Let's search 11 crystals of space group P3m1 that contain carbon for one whose formation energy comes to 0.82 eV/atom, within 0.04 eV/atom, calculating one candidate at a time with rev-vdW-DF2 in VASP 6.6.1. The table below lists the mean nearest-neighbour distance of each candidate, known from earlier calculations.

```
candidate    mean nearest-neighbour distance (Å)
NbSi3C4                                     1.92
Si4GeSn2C5                                  2.00
TiSi2SnC2                                   2.08
Si7SnC4                                     2.00
TaSi4Ge2C3                                  2.10
ZrSi7Ge4C4                                  2.14
SiGePbC                                     2.23
TaSi3C4                                     1.92
Ge2Pb5C5                                    2.36
VSi3C4                                      1.90
Ta4Ge3Pb4C5                                 2.33
```

Because earlier results for crystals of space group P3m1 that contain carbon show a larger mean nearest-neighbour distance mostly paired with a higher formation energy, the mean nearest-neighbour distance guides which candidate to try.

We start with ZrSi7Ge4C4, whose formation energy comes out as 0.12 eV/atom. This undershoots. The search turns to Ge2Pb5C5, whose mean nearest-neighbour distance is larger at 2.36 Å. The result is 1.37 eV/atom. From a straight line through the last two results, we'd want a mean nearest-neighbour distance around 2.26 Å. That points to SiGePbC (2.23 Å), with a result of 0.75 eV/atom. The result lies below the target. The next candidate therefore has a larger mean nearest-neighbour distance, namely Ta4Ge3Pb4C5 at 2.33 Å, and gives 0.82 eV/atom. Here we have it: this crystal is the one we wanted.